Using VASP at the G0W0@PBEsol level, we calculate the band gap of 8 crystals that contain bismuth one at a time until a value of 4.02 eV, within 0.20 eV, is found. All structures had been optimised with PBEsol before the present calculations.

The table below lists the previously known mean atomic mass of each candidate.

```
candidate             mean atomic mass (u)
Sc2BiBrO4 (P4/mmm)                    55.3
B3BiO6 (C2)                           33.7
YV2BiO8 (I-4m2)                       44.0
Li3Bi (Fm-3m)                         57.4
TlBiS2 (R-3m)                        119.4
Ba2YBiO6 (Fm-3m)                      66.9
YNiBi (half-Heusler)                 118.9
GaInBi2O6 (P-6m2)                     69.8
```

Earlier results for crystals that contain bismuth indicate that those with a higher mean atomic mass mostly have a smaller band gap, and this trend guides the choice of candidates.

TlBiS2 is calculated first and gives 0.53 eV. As this falls short of the target, a crystal with a lower mean atomic mass is chosen next: Ba2YBiO6, with 66.9 u, which gives 3.91 eV. This crystal therefore meets the criterion of 4.02 eV, and the search concludes after two runs.